### Lead-doped crystals: search for a prescribed substitution energy

This section describes a search among 14 lead-doped crystals for one whose substitution energy equals 1.568 eV, within 0.080 eV. Each candidate is calculated individually with PBE in GPAW. Earlier calculations provide the distance to the site's neighbours for every candidate, as summarised in the following table.

| candidate | crystal structure | defect | mean distance to neighbours (Å) |
|---|---|---|---|
| GaIn3As4 | R3m | Pb-doped, cell of 32 atoms | 2.803 |
| CaAl2Si2 | P-3m1 | Pb-doped, cell of 30 atoms | 2.732 |
| MoSiGe | I4mm | Pb-doped, cell of 27 atoms | 2.790 |
| Li3PSe4 | I-42m | Pb-doped, cell of 32 atoms | 2.928 |
| PdIrGe | P4/nmm | Pb-doped, cell of 24 atoms | 2.718 |
| GaNi | CsCl type | Pb-doped, cell of 32 atoms | 2.672 |
| V3Al | Pm-3n | Pb-doped, cell of 32 atoms | 2.827 |
| YAl2 | cubic Laves | Pb-doped, cell of 24 atoms | 2.935 |
| LiScSn | half-Heusler | Pb-doped, cell of 24 atoms | 3.003 |
| LuInAu2 | Heusler | Pb-doped, cell of 32 atoms | 3.094 |
| PdBi | NiAs type | Pb-doped, cell of 32 atoms | 2.886 |
| CaCuP | P6_3/mmc | Pb-doped, cell of 24 atoms | 2.672 |
| AlN | wurtzite | Pb-doped, −1.5% biaxial strain in the (0001) plane, cell of 36 atoms | 2.228 |
| Al3Ag | C2/m | Pb-doped, cell of 36 atoms | 3.034 |

In earlier results for lead-doped crystals, those with a larger distance to the site's neighbours have mostly shown a lower substitution energy. The search makes use of this relation when selecting candidates.

The first candidate is Pb-doped GaIn3As4, whose substitution energy comes out as 0.955 eV. The value lies below the target. The search therefore moves to Pb-doped PdIrGe, whose distance to the site's neighbours of 2.718 Å is smaller, and obtains 1.557 eV. This is the crystal that was sought, and the search concludes here.